## Cd2TeS (P3m1): biaxial strain in the (0001) plane for a specified volume per atom

This search finds the biaxial strain in the (0001) plane for which Cd2TeS (P3m1) reaches a volume per atom of 30.779 Å³, with a tolerance of 0.050 Å³. Runs use r2SCAN in the unnamed plane-wave code. Only the following settings are available for runs: 0, +1, +2 and +3 %.

Starting at 0 % gives 30.096 Å³. The value is too low. Since stretching a crystal usually gives it more volume, the next run uses +1 %, which gives 30.449 Å³. A straight-line estimate gives about +1.9 %. The nearest setting, +2 %, yields 30.798 Å³. With this result inside the tolerance, the search ends. It took three runs.